## Which of the crystals that contain platinum reaches a target mean nearest-neighbour distance

Among 11 crystals that contain platinum, we look for a mean nearest-neighbour distance of 2.769 Å within 0.020 Å, computing each candidate with MACE-MPA-0 in MACE. For each candidate we already know the mean atomic mass, given below:

```
candidate           mean atomic mass (u)
PdPtRu2Si4 (Pm)                    77.00
Cu3Pt (Imm2)                       96.43
BaPtSi3 (I4mm)                     83.33
Fe2Ni4PdPt (Pmmm)                  81.00
Sr2PtTeO6 (I4/m)                   59.39
Pd3Pt2 (Immm)                     141.88
Co21Pt2B6 (Fm-3m)                  58.37
Co2Ni2PdPt3 (Pmm2)                115.86
TiPtP2Cl2 (P2/m)                   62.63
TiCu9Pt2 (P4/mmm)                  84.16
MnCo6Pt (Fm-3m)                    75.45
```

Earlier results indicate that, among crystals that contain platinum, the mean nearest-neighbour distance is mostly larger when the mean atomic mass is higher. We let this guide the search.

We start with Co2Ni2PdPt3. The calculation gives 2.620 Å.

To raise the result, we pick Pd3Pt2, whose mean atomic mass is higher at 141.88 u. The calculation gives 2.777 Å.

With its value inside the tolerance around the target of 2.769 Å, this crystal completes the search after two runs.